The question is at which thickness of a film with (100) faces the surface energy of HfVSi (P4/nmm) reaches 2.748 J/m², within 0.004 J/m². I answered it with r2SCAN calculations in GPAW 26.7.0. Runs are possible only at 3.6, 5.4, 7.2 and 9.1 Å.

The first setting is 9.1 Å. The result is 2.764 J/m². With the first run at the limit of the range giving a value that was too high, every remaining setting lies on one side of it. Next in line was 7.2 Å, which gave 2.748 J/m². This lies within the tolerance of the target, which ends the search.